We are given 11 crystals of space group R3m and need one with a Debye temperature of 448.06 K, to within 10.00 K. Candidates are calculated one by one using GFN1-xTB in tblite 0.8.0.

The table gives the known mean atomic mass of the candidates.

| candidate | mean atomic mass (u) |
|---|---|
| B5As2P3 | 29.7 |
| In5As2P3 | 81.7 |
| Ga5As2P3 | 59.1 |
| Si3Ge4Sn2C | 62.4 |
| In7As3P4 | 82.3 |
| Al5As2P3 | 37.8 |
| Ga2In3As4P | 81.5 |
| Al2Ga3As2P3 | 50.6 |
| Si6SnPb | 61.8 |
| Si9Sn | 37.1 |
| AlGa3SbP3 | 56.4 |

To guide the choice, we use a trend from earlier results for crystals of space group R3m: those with a higher mean atomic mass mostly have a lower Debye temperature.

A first calculation on In7As3P4 returns 221.84 K.

To bring the value up, the next candidate has a lower mean atomic mass: Ga5As2P3 (59.1 u). It returns 335.25 K.

A straight line through the last two results puts the target at a mean atomic mass of about 36.0 u. Of the remaining candidates, Si9Sn (37.1 u) comes nearest and gives 444.05 K.

That result matches the target of 448.06 K, and the search stops after three runs.